# The density of LaS (rock salt) as a function of share of La replaced by Sc, with a search for a target value

I look for the share of La replaced by Sc at which the density of LaS (rock salt) comes to 5.9 g/cm³, within 0.1 g/cm³, using PBEsol in VASP 6.6.1. I can give results for 0, 33.3, 66.7 and 100 % only, since these are the settings at which runs are possible.

My first run is at 100 % and yields 3.7 g/cm³.

The first run uses the setting at one end of the range and gives a value that is too low. Only settings on one side remain, so 66.7 % comes next. It gives 4.6 g/cm³.

From a straight line through the last two points, the target should lie at about 19 %. The closest setting I can use is 33.3 %, and it gives 5.3 g/cm³.

The last two runs, joined by a straight line, point to about 5 %. I take 0 % as the nearest setting and obtain 5.8 g/cm³.

This falls within the tolerance, so I ended the search.